### Finding a target electron affinity among films that contain aluminium

Sought here is a crystal among 17 films that contain aluminium with an electron affinity of 4.510 eV, within 0.080 eV. Values come from PBEsol in GPAW with local orbitals, one candidate at a time.

Listed below is the band gap for each candidate, taken from earlier calculations.

```
candidate	crystal structure	film	band gap (eV)
AlGa2BAs4(11-20)	P3m1	3.8 Å	1.364
InAlSb2(11-20)	P3m1	4.5 Å	1.485
AlInSbAs(11-20)	P3m1	13.0 Å	0.809
Al3InN4(010)	Cm	4.8 Å	1.138
ScAl2B3N6(11-20)	–	8 Å, Sc at the surface	2.046
AlGaBSb3(11-20)	P3m1	8.3 Å	0.496
Al2B3AsN6(11-20)	–	8 Å, As at the surface	2.490
AlBSbAs(11-20)	R3m	3.8 Å	1.302
AlInCu2O4(010)	C2/m	4.6 Å	0.427
GaAlAs2(11-20)	P3m1	6.0 Å	0.836
AlInP2(010)	Pmc2_1	20.8 Å	1.365
AlGaSbAs(11-20)	P3m1	6.2 Å	0.415
AlGaInBiSb4(100)	I-4	6.4 Å	0.659
ScAlN2(010)	Pmmn	6.5 Å	1.109
Al2B3SbN6(11-20)	–	8 Å, Sb at the surface	2.460
AlInBiP(11-20)	R3m	8.6 Å	0.840
AlBN2(11-20)	–	8 Å, Al at the surface	2.325
```

Guiding the choice is a trend from earlier results for films that contain aluminium: those with a larger band gap mostly have a smaller electron affinity.

Starting with AlInBiP(11-20) gives 3.769 eV. Since the result falls short of the target, AlGaSbAs(11-20) follows, with a smaller band gap of 0.415 eV, and yields 4.558 eV. This crystal is the one sought, matching 4.510 eV. The search ends after two runs.